### Identifying a crystal with a specified surface energy among films with (10-10) faces

The aim of this search is to find which of 11 films with (10-10) faces has a surface energy of 0.79 J/m², within 0.07 J/m². The surface energy is calculated for one candidate at a time with PET-OMat-S in UPET.

Earlier calculations provide the mean nearest-neighbour distance for every candidate, as set out in the following table.

| candidate | crystal structure | film | mean nearest-neighbour distance (Å) |
|---|---|---|---|
| HfAl2(10-10) | P6_3/mmc | 13.5 Å | 2.7388 |
| Nb6C5N(10-10) | P-31m | 9.2 Å | 2.1431 |
| RuRe(10-10) | P-3m1 | 4.8 Å | 2.6165 |
| ZrOs2(10-10) | P6_3/mmc | 13.4 Å | 2.6803 |
| CaAs(10-10) | P-62m | 11.3 Å | 2.8018 |
| CaGa2(10-10) | P6_3/mmc | 3.9 Å | 2.7208 |
| YAlNi(10-10) | P-62m | 18.1 Å | 2.6490 |
| CoCu(10-10) | NiAs type | 6.4 Å | 2.4313 |
| CoNi(10-10) | R-3m | 4.9 Å | 2.4032 |
| NiPdSi(10-10) | P-62m | 21.2 Å | 2.3587 |
| HfN(10-10) | NiAs type | 5.5 Å | 2.1897 |

Within films with (10-10) faces, earlier results suggest that the surface energy is mostly lower where the mean nearest-neighbour distance is larger. The candidates are chosen with this in mind.

The first candidate is CaGa2(10-10), whose surface energy comes out as 0.88 J/m². Since the value exceeds the target, the next candidate was chosen with a larger mean nearest-neighbour distance. This is HfAl2(10-10), at 2.7388 Å, and the result was 1.61 J/m². The result for HfAl2(10-10) moved away from the target, contrary to the rule of thumb, which indicates that mean nearest-neighbour distance is not the only factor. The search continues. Because the result is too high, a candidate with a larger mean nearest-neighbour distance followed, namely CaAs(10-10) with 2.8018 Å. The calculated value is 0.81 J/m². As this agrees with the target of 0.79 J/m², the crystal in question is the one sought, found after three runs.